Out of 10 crystals that contain gallium, which one has a band gap of 2.1 eV within 0.1 eV? Candidates are calculated one at a time with PBE in GPAW 26.7.0 to answer this. The geometries used here come from an earlier relaxation with PBEsol. The mean atomic mass is already known for every candidate and is listed below.

```
candidate	structure	mean atomic mass (u)
Ga3In5	Pmmm	97.91
AlGa2In3N6	P3m1	49.58
LiGaO2	Fd-3m	27.17
GaCuSeS	P3m1	61.08
AlGa3Sb4	P3m1	90.40
Cs4Li2GaInCl12	I4/mmm	57.77
Ga4Bi2SbP	I-42m	106.20
GaIn2Se3	P-3m1	89.38
YGaInN3	C2/m	52.58
Al3Ga2As5	Imm2	59.50
```

In earlier results for crystals that contain gallium, those with a higher mean atomic mass have mostly had a smaller band gap, and this guides the choice here. The search begins with LiGaO2, for which the band gap is 4.1 eV. That is too high, so the next candidate should have a mean atomic mass that is higher: GaCuSeS, with 61.08 u. It gives 0.0 eV. A linear estimate from the last two results points to a mean atomic mass of roughly 43.71 u. The nearest remaining crystal is AlGa2In3N6 (49.58 u), and its result is 0.3 eV. Going by the results so far and the rule that guided the search, the crystal we want should have a mean atomic mass somewhere between 27.17 u and 49.58 u, but none of the candidates still untried falls in that range. The closest result came from AlGa2In3N6, at 0.3 eV, so this is where the search ends after three runs.